### Tuning the density of Sc2GaIn3N6 (Cm) through the biaxial strain in the (100) plane

At which biaxial strain in the (100) plane does Sc2GaIn3N6 (Cm) attain a density of 7.06 g/cm³ within 0.01 g/cm³? I address this question with PBEsol in VASP. The settings available to me were -3, -2, -1 and 0 %, and I have no results in between.

I start at -2 % and obtain 7.13 g/cm³.
At this point my result was too high. It is known that stretching a crystal usually lowers its density, so the next setting I chose was -1 %, and it yielded 7.06 g/cm³.
This matches the target of 7.06 g/cm³ within the tolerance, so I stopped the search after two runs.